Problem: determine the share of Sn replaced by Pb that gives ThCoSn (P-62m) a density of 12.43 g/cm³ ± 0.09 g/cm³. Method: PET-OMat-S, as run in UPET 0.3.1. Calculations are available only at the following settings: 0, 33.3, 66.7 and 100 %.

We begin at 0 %, which yields 10.67 g/cm³. Since the first run sat at the end of the available range and fell short of the target, the remaining candidates all lie on one side. 66.7 % is taken next and yields 11.80 g/cm³. The value moved toward the target without reaching it, so we continue to 100 %. The result is 12.38 g/cm³. The target is reached within the tolerance after three runs, and the search ends here.